We want the biaxial strain in the (001) plane at which the in-plane stress of Si2SnO6 (C222) comes to −1.5 GPa, give or take 0.2 GPa, and we are finding it with MACE-MPA-0 in MACE 0.3.16. Only -1.6, -0.8, +0.8 and +1.6 % are open to us as settings for the runs.

We started at −0.8 % and got −0.7 GPa. Our current value is too high, and more stretching needs more tensile stress. That tells us which side to search, so the next setting was −1.6 %, giving −1.5 GPa. With that inside the tolerance, we can stop. The search used two runs altogether.